The aim of this search is to find which of 9 crystals of space group Fm-3m has a band gap of 5.963 eV, within 0.200 eV. The band gap is calculated with r2SCAN in GPAW 26.7.0 for one candidate at a time. The crystal structures were not relaxed with the method used for the properties but, in a preceding step, with PBEsol.

The mean atomic mass of every candidate is already known and is listed in the following table.

```
candidate   mean atomic mass (u)
Cs2InAgCl6                  70.1
KNa2ScF6                    24.4
Mg2TaAlO6                   35.3
ZrTiPb2O6                   64.9
Ba2LuTaO6                   72.7
LaYSn6                     117.5
Rb3W                       110.1
SrCaSn2O6                   46.1
AgW3                       164.8
```

The choice was guided by a trend seen in earlier results for crystals of space group Fm-3m, namely that a higher mean atomic mass mostly comes with a smaller band gap. For Cs2InAgCl6, the first candidate, the band gap is 1.429 eV. Since the result lies below the target, the next candidate should have a lower mean atomic mass. This is KNa2ScF6, with 24.4 u, and its calculation gives 6.024 eV. With 6.024 eV, KNa2ScF6 meets the target of 5.963 eV, and the search ends after two runs.